At which biaxial strain in the (001) plane does the density of Cr2FeAuO4 (C2/m) reach 7.04 g/cm³, within 0.01 g/cm³? You answer this with MACE-MPA-0 calculations in MACE 0.3.16. For this task, you pick your runs from 0, +1, +2 and +3 % and from nothing else.

The search begins at 0 %, which gives 7.21 g/cm³. The current value is too high. From physics we know that stretching a crystal usually lowers its density, so +2 % is the sensible next choice. It yields 7.04 g/cm³. The value is within the tolerance, and the search ends after two runs.